This section looks for the biaxial strain in the (0001) plane at which GaIn3Se3S (P3m1) has an in-plane stress of −0.4 GPa. A deviation of 0.1 GPa is allowed. The calculations use PBE+D3(BJ) in CP2K. Runs are possible only at the following settings: -1, -0.5, +0.5 and +1 %.

A first run is made at −1 %. It gives −0.9 GPa.

So far the result is too low. Since more stretching needs more tensile stress, the next setting should be +0.5 %. The run with +0.5 % gives 0.4 GPa.

I drew a straight line through the last two results. It meets the target at about −0.42 %. The nearest setting is −0.5 %, which gives −0.4 GPa.

This result is within the tolerance of the target. The search ends here.